### Matching a wanted exciton binding energy within crystals of space group P2_1/c

This search goes through 9 crystals of space group P2_1/c looking for an exciton binding energy of 0.839 eV, within 0.050 eV. We run HSE06+BSE in VASP 6.6.1 on one candidate at a time. The crystal structures were relaxed beforehand with HSE06+D3.

We already have the energy of the first bright exciton for all candidates from earlier work, as follows.

| candidate | first bright exciton (eV) |
|---|---|
| CdH6C2 | 4.1 |
| SiH3F | 5.3 |
| HgH6C2 | 4.5 |
| H4CSN2 | 4.7 |
| H4C5 | 3.1 |
| TeH4CN2 | 3.1 |
| H4CN2O | 4.8 |
| H3SeC4 | 2.6 |
| GeH3F | 5.4 |

Previous calculations on crystals of space group P2_1/c show a pattern: where the energy of the first bright exciton is higher, the exciton binding energy is mostly larger as well. This steers our choice.

Starting with H4C5, we get an exciton binding energy of 1.352 eV. The value is too high, so we went for H3SeC4, which has a lower energy of the first bright exciton of 2.6 eV. It gives 0.855 eV. This crystal meets the target of 0.839 eV, which completes the search.